Task: among 13 crystals that contain cadmium, find one with a volume per atom of 27.92 Å³ to within 0.80 Å³. Candidates are calculated one after another with PET-OMat-S in UPET.

The candidates with their known mean atomic mass:

| candidate | structure | mean atomic mass (u) |
|---|---|---|
| Cd2SeS | Pmn2_1 | 83.96 |
| Cd6Te3SeS2 | Cm | 100.03 |
| Cd2TeS | P-4m2 | 96.12 |
| SrCd2BiSb | P3m1 | 128.64 |
| MgCdSe2 | P6_3mc | 73.66 |
| YTiCdSi2 | P3m1 | 61.07 |
| Cd2SnO4 | Imma | 58.22 |
| Ti2CdSiO6 | P-3m1 | 33.22 |
| Cs4CdPb3Br12 | Im-3m | 111.22 |
| Zn4CdO5 | Cm | 45.39 |
| CdCu2GeTe4 | I-42m | 102.82 |
| Cd2P3Cl | C2/c | 58.87 |
| MgZnCd2F8 | Immm | 38.87 |

Among crystals that contain cadmium, a higher mean atomic mass mostly goes with a larger volume per atom in earlier results. We use that to guide the choice.

First candidate: CdCu2GeTe4, with a volume per atom of 29.50 Å³. The last result is above the target, so the search moves to a lower mean atomic mass. Cd2TeS, with 96.12 u, gives 30.99 Å³. Not what the rule of thumb predicted: Cd2TeS is further off. Mean atomic mass isn't everything here. On to the next. Since the value exceeds the target, the next candidate is Cd2SeS, whose mean atomic mass is lower at 83.96 u. Its result is 27.98 Å³. So this crystal is the one the search was after. Done after three runs.